Searching crystals of three elements for a chosen band gap

Using HSE06+D3(BJ) in VASP 6.6.1, we calculate the band gap of 9 crystals of three elements one at a time until one reaches 1.221 eV, within 0.070 eV. Before these calculations, the crystal structures had been relaxed with PBE. The known mean atomic mass of each candidate is shown below.

```
candidate         mean atomic mass (u)
ZnCdO2 (P3m1)                    52.45
Si2GeC3 (P3m1)                   27.47
BaMg2Sb2 (P-3m1)                 85.89
NaCuO (I4/mmm)                   34.18
GaInSb2 (P-4m2)                 107.02
SrZn2N2 (P-3m1)                  49.28
ZnSiN2 (P3m1)                    30.37
BeSiN2 (Pna2_1)                  16.28
Cs6BiSb (P4/mmm)                141.03
```

For crystals of three elements, earlier results indicate that the band gap is mostly smaller where the mean atomic mass is higher. This relation helps in choosing which candidate to try. We begin with SrZn2N2, for which the calculation gives 1.506 eV. Since the value is too high, we move to a crystal with a higher mean atomic mass, namely ZnCdO2 at 52.45 u. Its result is 1.177 eV. This crystal is therefore the one being looked for, and the search stops.